The share of Zn replaced by Cd is sought at which MgZn2O3 (Cm) has a formation energy of -1.9726 eV/atom, with a tolerance of 0.0200 eV/atom. Calculations with MACE-MPA-0 in MACE decide the question. Calculations are available only at the following settings: 0, 25, 50, 75 and 100 %.

A first calculation at 75 % returns -1.7387 eV/atom.

This is too high. A single run does not show the direction of change, so a second run is made at 25 %, giving -1.8836 eV/atom.

The last step fell short of the target. A run further along, at 0 %, yields -1.9733 eV/atom.

The tolerance is met, and no further runs are needed. The search took three runs.

The following table lists each run described above, in the order performed.

| share replaced (%) | formation energy (eV/atom) |
|---|---|
| 75 | -1.7387 |
| 25 | -1.8836 |
| 0 | -1.9733 |